Which of 10 crystals with the cubic perovskite structure has a lattice parameter a of 4.0774 Å, within 0.0500 Å? The lattice parameter a is calculated for one candidate at a time with PBEsol in VASP.

The mean atomic mass of every candidate is already known. The table lists it.

| candidate | mean atomic mass (u) |
|---|---|
| BaFeO3 | 48.2 |
| CsTiCl3 | 57.4 |
| YTiS3 | 46.6 |
| KHgI3 | 124.1 |
| LaAlO3 | 42.8 |
| SrHfO3 | 62.8 |
| NaNbO3 | 32.8 |
| SmAgO3 | 61.2 |
| MnAgF3 | 44.0 |
| NdCoO3 | 50.2 |

Earlier work on crystals with the cubic perovskite structure shows a common tendency. Those with the higher mean atomic mass mostly also have the larger lattice parameter a. The next candidate is chosen with this in mind. Starting with YTiS3, we obtain 4.6123 Å. The result exceeds the target. We therefore turn to NaNbO3, whose mean atomic mass of 32.8 u is lower. Its value is 3.9423 Å. A linear estimate gives a mean atomic mass of about 35.6 u for the target. Of the candidates left, LaAlO3 lies closest, at 42.8 u. It gives 3.7711 Å. For LaAlO3, the value moved the wrong way. So the mean atomic mass does not decide the matter alone. The search proceeds. The next candidate, MnAgF3, has a higher mean atomic mass of 44.0 u, since the last result was too low. It gives 4.0714 Å. The result falls within the tolerance around the target. This crystal is therefore the one looked for, found after four runs.